Matching a target mean nearest-neighbour distance within a set of crystals that contain selenium

The aim of this numerical experiment is to find, among 11 crystals that contain selenium, one whose mean nearest-neighbour distance is 2.5547 Å within 0.0200 Å. The mean nearest-neighbour distance is calculated with PET-OMAD-S+D3(BJ) in UPET 0.3.1, one candidate at a time.

The table below gives the known mean atomic mass of all candidates.

```
candidate           mean atomic mass (u)
NaVSeS (P-6m2)                        46
ZnHgTeSe (P3m1)                      118
Mg2SeS (P-4m2)                        40
ZnCd3Se4 (P2_1)                       90
Bi2TeSe2 (R-3m)                      141
WMoSe2S2 (Cm)                         84
Mo4Se5S3 (Pm)                         73
MgZn2SeS2 (I-4m2)                     50
MoTeSe (Pmma)                        101
Sb2TeSe2 (R-3m)                      106
Mg6Cd2Se3S5 (P3m1)                    48
```

In earlier results for crystals that contain selenium, those with a higher mean atomic mass have mostly shown a larger mean nearest-neighbour distance too, and the selection of candidates relies on this.

As the first candidate we take Mo4Se5S3. Its mean nearest-neighbour distance comes out at 2.4303 Å. To raise the value toward the target, a crystal with a higher mean atomic mass is chosen next: MoTeSe, at 101 u, which gives 2.5641 Å. That agrees with the target of 2.5547 Å closely enough, so this is the crystal in question, and the search stops.